The density of states near the Fermi level of NiPd (C2/m) should come to 1.666 states/eV per atom, within 0.006 states/eV per atom. The thickness of a film with (100) faces that achieves this is sought with PBE in SIESTA 5.4.2. At 4.3, 8.7, 13 and 17.4 Å a run is possible, and at no other setting.

Run one: 4.3 Å, giving 1.770 states/eV per atom. Already at an end of the range, the first run gave a value that is too high. That leaves settings on one side only. Next is 8.7 Å, which gives 1.685 states/eV per atom. The change helped but did not suffice. At 13 Å, further along, the value is 1.667 states/eV per atom. That is within the tolerance of the target, so the search ends.